### Target density in crystals of two elements

Which of 13 crystals of two elements has a density within 0.400 g/cm³ of 6.872 g/cm³? Candidates are calculated one by one with SevenNet-l3i5 in SevenNet. The mean atomic mass is already known for every candidate and is listed below.

```
candidate           mean atomic mass (u)
Hf2Ni (I4/mcm)                       139
SiS2 (P6_222)                         31
ZnO (rock salt)                       41
Si3Sn (Pmma)                          51
Ta2Si (I4/mcm)                       130
GeN2 (Pa-3)                           34
KBi2 (cubic Laves)                   152
Cu3Pd (Cu3Au type)                    74
CoCu7 (P-6m2)                         63
Si9Sn (I-4m2)                         37
TiAl (I4_1/amd)                       37
CrPb2 (P6_222)                       155
AuPt4 (R-3m)                         195
```

In earlier results for crystals of two elements, the mean atomic mass and the density mostly rise together: a higher mean atomic mass comes with a higher density. This is used to select candidates. The search starts with TiAl, which gives 3.725 g/cm³. Below target. Next is Cu3Pd, chosen for its higher mean atomic mass (74 u), with the result 9.611 g/cm³. Since the value is above the target, a crystal with a lower mean atomic mass is chosen next. This is ZnO (41 u), which gives 6.622 g/cm³. The result matches the target of 6.872 g/cm³ within the tolerance, so this crystal is the one sought.